Which of 11 crystals that contain zinc has a formation energy of −0.40 eV/atom, within 0.07 eV/atom? We answer this one candidate at a time. Each calculation uses SevenNet-0+D3(BJ) in SevenNet 0.13.0. The table below lists the known mean atomic mass of each candidate.

```
candidate   structure  mean atomic mass (u)
InGaZnO4          R3m                    45
ZnO          P4_2/mnm                    41
Zn5SeS4          Imm2                    53
ZnGaTlO4          R3m                    58
ZnSnO2           Imma                    54
Sr2ZnTeO6        C2/m                    46
ZnCd2HgTe4         Cm                   125
Mg8ZnCdO10       C2/m                    27
ZnSiN2            R3m                    30
ZnCdBr4          C2/m                    83
ZnCdTe2          P3m1                   108
```

For crystals that contain zinc, mean atomic masses and formation energies mostly rise together in earlier results. So a higher mean atomic mass points to a higher formation energy. The choice follows this rule.

The first calculation is for ZnO. It yields −1.44 eV/atom. The value falls short of the target. We pick a higher mean atomic mass. ZnCdBr4 has 83 u and yields −1.07 eV/atom. Too low. The next candidate needs a higher mean atomic mass. We take ZnCdTe2, at 108 u. The result is −0.37 eV/atom. This crystal is the one we were looking for. The search ends.